This section finds the strain along [0001] under uniaxial stress at which Co3NiRu3 (R3m) has a mean nearest-neighbour distance of 2.516 Å, within 0.002 Å. The runs use MACE-MPA-0 in MACE 0.3.16. Runs are available only at -1.5, 0, +1.5 and +3 %.

Starting at 0 %, the value is 2.536 Å. So far the value is too high. It is known that stretching a crystal usually moves its atoms apart. The search therefore moves to -1.5 %, which gives 2.516 Å. With this, the target is reached. Two runs were needed in total.